# Adjusting pressure to reach a given mean nearest-neighbour distance in Ba2FeMoSe6 (I4/m)

The pressure that brings the mean nearest-neighbour distance of Ba2FeMoSe6 (I4/m) to 2.62 Å ± 0.01 Å is sought, using MACE-MPA-0 in MACE. Calculations can be set up at 0, 1.5, 3, 4.5 and 6 GPa and at no other settings.

At 0 GPa, the result is 2.66 Å. The value is too high. Since pressure usually brings the atoms closer together, the next run uses 1.5 GPa, which gives 2.64 Å. From a straight line through the last two points, the target lies near 3.0 GPa. At 3 GPa, the nearest setting, the result is 2.62 Å. The result lies within the tolerance, and no further runs are needed.